## In search of the right biaxial strain in the (0001) plane: the density of ZrMoS4 (P-6m2)

At which biaxial strain in the (0001) plane does the density of ZrMoS4 (P-6m2) come to 4.577 g/cm³, within 0.009 g/cm³? I tried to answer this with PBE+D3(BJ) calculations in VASP. Only the following settings could be computed: -2.4, -1.6, -0.8 and 0 %.

I began with 0 %, which gives 4.521 g/cm³.

So far the value was too low. It is well established that stretching a crystal usually lowers its density, so the next setting to try was -0.8 %, and it gave 4.579 g/cm³.

Since this is within the tolerance, there was no need for another run.